Among 11 films that contain gallium, we seek one whose minimum direct gap equals 3.073 eV within 0.100 eV, evaluating the candidates one after another with HSE06 in the unnamed code.

The candidates and their mean nearest-neighbour distances, known from earlier calculations, are listed below.

| candidate | crystal structure | film | mean nearest-neighbour distance (Å) |
|---|---|---|---|
| GaAlAs2(110) | I-42d | 6.0 Å | 2.4416 |
| SrAlGaS4(100) | P4/nbm | 11.0 Å | 2.3798 |
| GaCdSbSe(11-20) | R3m | 6.5 Å | 2.5392 |
| GaAg2BS4(100) | I-4 | 11.0 Å | 2.1216 |
| Ga2GeTe(110) | I-42d | 12.6 Å | 2.5155 |
| Ga2In2Te5S(010) | Cm | 4.2 Å | 2.5628 |
| SrAlGaSe4(100) | P4/nbm | 7.7 Å | 2.5079 |
| GaBiO3(001) | Pcca | 14.9 Å | 1.8959 |
| NbGaO4(001) | P2/c | 4.9 Å | 1.8456 |
| ZnGaAgSe3(010) | Cm | 8.0 Å | 2.4194 |
| Al2Ga3SbP4(11-20) | R3m | 3.9 Å | 2.3221 |

For films that contain gallium, earlier results indicate that the minimum direct gap is mostly smaller where the mean nearest-neighbour distance is larger, and the search made use of this.

We begin with GaCdSbSe(11-20), which gives 1.682 eV.

This is too low, so a crystal with a smaller mean nearest-neighbour distance comes next: Al2Ga3SbP4(11-20), whose mean nearest-neighbour distance is 2.3221 Å. It gives 2.639 eV.

Since the result lies below the target, we turn to a crystal with a smaller mean nearest-neighbour distance, namely GaAg2BS4(100) (2.1216 Å), which yields 2.243 eV.

The result for GaAg2BS4(100) runs against the rule of thumb and away from the target, indicating that the mean nearest-neighbour distance does not fully determine it. The search proceeds. To raise the result, we choose a crystal with a smaller mean nearest-neighbour distance, GaBiO3(001) at 1.8959 Å, which gives 3.008 eV.

This is the crystal that was sought, and the search ends here.